Which of 10 crystals of space group F-43m has a mean nearest-neighbour distance of 1.89 Å, within 0.03 Å? The mean nearest-neighbour distance is calculated with PBE in CP2K 2026.2, one candidate at a time.

The mean atomic mass of each candidate is known in advance, as the table shows:

```
candidate	mean atomic mass (u)
SnSiO4	35.1
SrTiNbSnO6	44.3
LiGaCdPt	96.0
KSrNbWO6	49.9
TaPbSbO6	67.3
ZnTeO4	42.8
HfSnO4	60.2
NbTeS	84.2
SiGe2Pb	95.1
BaSrHfSnO6	61.8
```

For crystals of space group F-43m, the mean atomic mass and the mean nearest-neighbour distance tend to rise together. Earlier results show that a higher mean atomic mass mostly means a larger mean nearest-neighbour distance. The search follows that hint. First up is HfSnO4, with a result of 1.93 Å. The result is too high. The next pick is KSrNbWO6, with a lower mean atomic mass of 49.9 u. It returns 2.15 Å. The result for KSrNbWO6 moved away from the target, against the rule of thumb. So the mean atomic mass is not all that counts. The search goes on. Since the value was above the target, we chose a crystal with a lower mean atomic mass. The choice was SnSiO4, at 35.1 u, which gave 1.67 Å. A linear estimate from the last two results points to a mean atomic mass near 41.9 u. The closest remaining candidate is ZnTeO4, with 42.8 u. Its result is 1.87 Å. This crystal matches 1.89 Å closely enough. The search is over.